We look for a surface energy of 1.740 J/m², within 0.080 J/m², among 10 films with (10-10) faces. The candidates are calculated one after the other with PET-OMat-S, run in UPET.

The mean nearest-neighbour distance of each candidate has been calculated before. These results are collected below.

```
candidate           crystal structure    film  mean nearest-neighbour distance (Å)
Mn3Ga2InNi6(10-10)              P-3m1   7.2 Å                               2.4304
PtSn(10-10)                 NiAs type   7.1 Å                               2.7269
Nb2CN(10-10)                     R-3m   5.4 Å                               2.0521
CdS(10-10)                   wurtzite  18.1 Å                               2.5337
NbCu(10-10)                 NiAs type   3.4 Å                               2.4193
Ta2VC3(10-10)                   P-3m1   8.1 Å                               2.0467
CoTe(10-10)                 NiAs type  13.3 Å                               2.5641
ScInS3(10-10)                P6_3/mmc   3.6 Å                               2.5270
AlNi(10-10)                      R-3m   6.2 Å                               2.4215
GaInO3(10-10)                P6_3/mmc  11.5 Å                               1.9960
```

For films with (10-10) faces, earlier results suggest a pattern. Where the mean nearest-neighbour distance is larger, the surface energy is mostly lower. We let this guide the search. We begin with ScInS3(10-10). Its surface energy comes out as 0.353 J/m². The result falls short of the target. So we look for a smaller mean nearest-neighbour distance and take Nb2CN(10-10), with 2.0521 Å. Its result is 2.450 J/m². Too high. To bring the value down, we move to a larger mean nearest-neighbour distance. The next candidate is NbCu(10-10) with 2.4193 Å, and it gives 1.769 J/m². That is close enough to 1.740 J/m², and the search ends with this crystal.